Let's find, for CsF (rock salt), the biaxial strain in the (001) plane at which the static permittivity is 12.9, allowing 0.5 either way. The calculations are done with PBEsol in VASP 6.6.1. Here the choice is fixed in advance: a run is possible at 0, +1.5, +3 and +4.5 % and at no other setting.

Our first run is at 0 %, and it returns 9.4. Look at where we started: an end of the range, and the value was already too low. Only one direction is left, so we go to +1.5 %, which gives 10.5. If the change were linear, the target would be at about +4.8 %. Nearest to that is +4.5 %, and the run there gives 19.1. A linear estimate from the last two runs points to about +2.3 %. Taking the nearest available setting, +3 %, we get 13.0. Here the result is inside the tolerance, and the search is done after four runs.